### Finding the pressure that gives Si5Ge2Sn2C (Imm2) a wanted lattice parameter c

For Si5Ge2Sn2C (Imm2), we search for the pressure that yields a lattice parameter c of 27.63 Å, allowing a deviation of 0.03 Å. Each trial is a calculation with PET-MAD-S 1.6 in UPET. In answering it, we can draw only on calculations at 0, 1.5, 3 and 6 GPa, the settings at which runs are possible.

Starting at 0 GPa, we obtain 28.13 Å. The result up to this point is too high. It is known that pressure usually shortens the lattice parameters, so the setting has to be shifted accordingly, and with 3 GPa the calculation gives 27.86 Å. The linear estimate based on the two most recent runs is about 5.6 GPa. Since 6 GPa is the nearest setting available, we calculate there and find 27.63 Å. The result is close enough to the target value of 27.63 Å to fall within the tolerance, and the search is complete after three runs.

The following table brings together all of these runs and keeps them in the order in which they were made.

| pressure (GPa) | c (Å) |
|---|---|
| 0 | 28.13 |
| 3 | 27.86 |
| 6 | 27.63 |